We are looking for a crystal among 9 crystals that contain zinc with a minimum direct gap of 2.649 eV, give or take 0.100 eV. Each candidate is calculated in turn with mBJ in VASP. Before these calculations, all structures were relaxed with PBEsol. Here are the candidates with their known mean atomic mass:

```
candidate,mean atomic mass (u)
Zn2SiGeN4 (Pc),35.94
Mg2ZnCdO4 (P4mm),36.30
Zn2BeHgTe4 (Pm),106.35
Nb2ZnCdS7 (C2),53.46
Zn3HgTe4 (Cm),113.39
Zn6Cd2SeS7 (Cm),57.53
ZnF2 (rutile),34.46
MgZn2O3 (C2/m),33.84
MgZnSnO4 (Imma),38.91
```

In earlier results for crystals that contain zinc, the crystals with a smaller minimum direct gap were mostly the ones with a higher mean atomic mass, so we use the mean atomic mass to guide the search.

We start with Nb2ZnCdS7, which gives 1.116 eV. That is too low, so we pick a crystal with a lower mean atomic mass next: ZnF2, whose mean atomic mass is 34.46 u. It gives 6.582 eV. A straight line through the last two results puts the target at a mean atomic mass of about 48.13 u. Of the candidates left, MgZnSnO4 comes nearest (38.91 u), and it gives 3.174 eV. The search ends here. From the numbers so far and the rule guiding the search, the crystal we want needs a mean atomic mass somewhere between 38.91 u and 53.46 u. None of the candidates still untested falls in that range, so we are stopping. The best we saw was MgZnSnO4, with 3.174 eV.